This entry documents a search for the strain along [100] under uniaxial stress at which Al2BP3 (I-4m2) attains a mean nearest-neighbour distance of 2.2112 Å (tolerance 0.0005 Å), using PET-OMat-S in UPET 0.3.1. Calculations are available only at the following settings: -1, -0.5, 0, +0.5 and +1 %.

Starting at 0 %, the value obtained is 2.2147 Å. As stretching a crystal usually moves its atoms apart, and the value obtained so far was too high, the search continued with −1 %. The result was 2.2085 Å. On a straight line through the last two results, the target lies at approximately −0.56 %. At −0.5 %, the closest available setting, the value is 2.2115 Å. The result is close enough to 2.2112 Å, so no further runs are needed. The search took three runs.